The mean nearest-neighbour distance of As2Se3 (single layer) is to be brought to 2.3399 Å (tolerance 0.0030 Å) by varying the share of Se replaced by S. Each run uses MACE-MPA-0 in MACE. Settings that can be run are limited to 33.3, 50, 83.3 and 100 %.

Initial setting 33.3 %. Result: 2.3527 Å. The starting setting was the end of the available range, and its value was too high. The search can move in one direction only. Next: 50 %, giving 2.3405 Å. That meets the target 2.3399 Å within tolerance. Search stopped after two runs.